### Solving for share of Sn replaced by Zn: the lattice parameter a of SnTe (rock salt)

The task: find the share of Sn replaced by Zn at which SnTe (rock salt) has a lattice parameter a of 6.313 Å, to within 0.030 Å. We compute with PBEsol in VASP. The set of possible settings consists of 0, 25, 50, 75 and 100 % and nothing in between.

We start at 100 % and obtain 5.659 Å. We start at the end of the available settings, and the value comes out too low. The remaining settings all lie on one side, so we take 75 % next and find 5.833 Å. Through the last two results, a straight line hits the target near 6 %. At 0 %, the nearest setting we can use, we get 6.292 Å. That is close enough to the target 6.313 Å, and the search ends. It takes three runs in total.